The search covers 12 crystals that contain oxygen, and ends when a candidate with a transverse speed of sound of 1.25 km/s, within 0.09 km/s, is found. Each MACE-MPA-0 calculation is done in MACE. Each candidate's mean atomic mass is available beforehand and is given in the table.

| candidate | mean atomic mass (u) |
|---|---|
| Al3InCd2O8 (R-3m) | 39.2 |
| MgZnAl4O8 (F-43m) | 23.3 |
| LaMgPO (R-3m) | 52.5 |
| Ca2LaTaO6 (C2/m) | 49.6 |
| AlInO3 (Cc) | 38.0 |
| Ba2SrPbO (P4/mmm) | 117.1 |
| Na5Au3O4 (I4/mmm) | 64.2 |
| CsAgO (Cmcm) | 85.6 |
| Zr2NbO6 (P-3m1) | 41.3 |
| Mg3Zn2CdO6 (P3m1) | 34.3 |
| Ca2AlRuO6 (Fm-3m) | 30.4 |
| In4AsPO10 (P1) | 45.3 |

For crystals that contain oxygen, previous results suggest that the transverse speed of sound is mostly lower when the mean atomic mass is higher, and the candidates are chosen with this in mind.

1. Starting with In4AsPO10, the result is 2.76 km/s.
2. As the result is too high, the search moves to a higher mean atomic mass, choosing CsAgO (85.6 u). This gives 1.27 km/s.

This is the crystal that matches 1.25 km/s, so the search finishes here.